Goal: find the pressure at which NbWMoSi6 (Imm2) has a lattice parameter b of 7.9485 Å within 0.0040 Å, using PBE calculations in Quantum ESPRESSO. Sampling is restricted to 0, 2, 4 and 8 GPa, with nothing in between.

Starting at 0 GPa yields 7.9912 Å. So far the result is too high. Because pressure usually shortens the lattice parameters, the search turns to 4 GPa. The run there gives 7.9472 Å. This falls within the tolerance, so the search for 7.9485 Å ends with two runs. By interpolation, the setting for exactly 7.9485 Å is roughly 3.88 GPa.